Search for a target substitution energy among bismuth-doped crystals that contain selenium

The aim was to find which of 11 bismuth-doped crystals that contain selenium has a substitution energy of 2.0 eV, within 0.1 eV. Candidates were calculated one after another using r2SCAN+D3(BJ) in the unnamed plane-wave code.

The following table reports, for each candidate, the change in volume per atom obtained in earlier calculations.

```
candidate   crystal structure                      defect  change in volume (%)
Mo2Te3Se                 P3m1  Bi-doped, cell of 24 atoms                   1.1
Sb2TeSe2                  R3m  Bi-doped, cell of 35 atoms                   0.6
Zr3TiTe7Se               P3m1  Bi-doped, cell of 36 atoms                  -0.8
Ga4Te3Se                P-3m1  Bi-doped, cell of 48 atoms                  -0.5
W2Mo2Te7Se                 Pm  Bi-doped, cell of 24 atoms                  -1.1
WSeS                    P-6m2  Bi-doped, cell of 24 atoms                   2.4
Zr2TeSe2S                P3m1  Bi-doped, cell of 48 atoms                  -0.6
Sb2Te2Se                 R-3m  Bi-doped, cell of 35 atoms                   0.5
HfSe2               CdI2 type  Bi-doped, cell of 27 atoms                   0.9
TaSe2                   P-6m2  Bi-doped, cell of 36 atoms                   0.8
Nb2Sn2SeS7               P3m1  Bi-doped, cell of 36 atoms                   3.0
```

The search is guided by a trend seen in earlier results for bismuth-doped crystals that contain selenium. In these, a larger change in volume per atom is mostly accompanied by a higher substitution energy.

For the first candidate, Bi-doped Ga4Te3Se, the substitution energy came out as 1.5 eV.

The last result fell short of the target. We therefore moved to a larger change in volume per atom and calculated Bi-doped Sb2Te2Se (0.5 %), obtaining -0.4 eV.

The result for Bi-doped Sb2Te2Se moved away from the target, against the rule of thumb. So the change in volume per atom is not all that counts. To raise the result, the next candidate needed a larger change in volume per atom. Bi-doped Nb2Sn2SeS7, with 3.0 %, gave 3.0 eV.

A linear estimate based on the last two results points to a change in volume per atom of about 2.3 %. The next candidate was therefore Bi-doped WSeS, at 2.4 %, which gave 2.6 eV.

Drawing a straight line through the last two results gives a change in volume per atom of about 1.5 % for the target. We chose Bi-doped Mo2Te3Se, at 1.1 %, and obtained 1.9 eV.

It is therefore the crystal that was looked for. The search required five runs.